Here the task is to find the thickness of a film with (0001) faces that brings the mean nearest-neighbour distance of TaSi2 (P6_222) to 2.613 Å, with a tolerance of 0.001 Å. The runs are done with PBE in GPAW 26.7.0. My calculations are limited to the following settings: 6.6, 11, 15.4 and 19.8 Å.

Starting at 11 Å, I find 2.598 Å. So far the result is too low, but one point alone does not show the direction. At 15.4 Å I obtain 2.594 Å.

The direction was wrong, so I turn round and go to 6.6 Å. This gives 2.614 Å. This is close enough to the target of 2.613 Å, and the search ends after three runs.